To find the share of N replaced by P at which InN (wurtzite) has a density of 6.700 g/cm³ (within 0.100 g/cm³), I ran a series of PBEsol calculations in Quantum ESPRESSO. Calculations can only be run at the following settings: 0, 25, 50, 87.5 and 100 %.

At 0 %, the calculation gives 6.949 g/cm³.

Since the starting point was an extreme setting and the result was too high, the search can only move in one direction. The next candidate is 25 %, and it yields 6.307 g/cm³.

The target of 6.700 g/cm³ falls between the results obtained at the neighbouring settings 0 % and 25 %. Neither is within the tolerance, so no setting is found. The closest result is the one for 0 %, namely 6.949 g/cm³. A linear estimate between the two points gives about 10 %.